Here I look among 13 films that contain oxygen for one with an ionisation energy of 5.4 eV within 0.2 eV, calculating each candidate in turn with AM05 in SIESTA. Earlier calculations give the mean nearest-neighbour distance of each candidate, as listed below.

```json
[
  {"candidate": "ZrHfO4(001)", "crystal structure": "P2_1", "film": "10.5 Å", "mean nearest-neighbour distance (Å)": 2.0205},
  {"candidate": "Ta2O5(010)", "crystal structure": "Cmmm", "film": "19.7 Å", "mean nearest-neighbour distance (Å)": 1.9291},
  {"candidate": "AgAsO2(001)", "crystal structure": "C2", "film": "6.3 Å", "mean nearest-neighbour distance (Å)": 1.9216},
  {"candidate": "RbLaO2(11-20)", "crystal structure": "R-3m", "film": "5.6 Å", "mean nearest-neighbour distance (Å)": 2.4546},
  {"candidate": "Ta2ZnO6(001)", "crystal structure": "P4_2/mnm", "film": "13.7 Å", "mean nearest-neighbour distance (Å)": 1.9157},
  {"candidate": "BaO(110)", "crystal structure": "rock salt", "film": "5.9 Å", "mean nearest-neighbour distance (Å)": 2.6639},
  {"candidate": "CsClO3(11-20)", "crystal structure": "R3m", "film": "6.3 Å", "mean nearest-neighbour distance (Å)": 1.8491},
  {"candidate": "Ga3InO6(100)", "crystal structure": "–", "film": "12 Å, In at the surface", "mean nearest-neighbour distance (Å)": 1.8985},
  {"candidate": "Cu2O(111)", "crystal structure": "Pn-3m", "film": "7.3 Å", "mean nearest-neighbour distance (Å)": 1.8396},
  {"candidate": "SiO2(0001)", "crystal structure": "P3_121", "film": "10.9 Å", "mean nearest-neighbour distance (Å)": 1.6103},
  {"candidate": "LiTaO3(11-20)", "crystal structure": "R-3", "film": "7.9 Å", "mean nearest-neighbour distance (Å)": 1.9086},
  {"candidate": "MgZn3O4(010)", "crystal structure": "Amm2", "film": "11.7 Å", "mean nearest-neighbour distance (Å)": 1.9181},
  {"candidate": "LaLuO3(11-20)", "crystal structure": "P3m1", "film": "7.5 Å", "mean nearest-neighbour distance (Å)": 2.1820}
]
```

In earlier results for films that contain oxygen, the ionisation energy is mostly lower when the mean nearest-neighbour distance is larger. This tells me which candidate to try.

I start with BaO(110), whose ionisation energy comes out as 1.7 eV. Since that falls short, I pick LaLuO3(11-20), with the smaller mean nearest-neighbour distance of 2.1820 Å. Its result is 3.9 eV. The straight line through the last two results crosses the target at a mean nearest-neighbour distance of about 1.8534 Å. I therefore calculate CsClO3(11-20) (1.8491 Å), which gives 6.2 eV. I draw a straight line through the last two results. It meets the target at a mean nearest-neighbour distance near 1.9649 Å, so I take Ta2O5(010), with 1.9291 Å, and get 5.3 eV. This crystal is the answer, and I need no further candidates.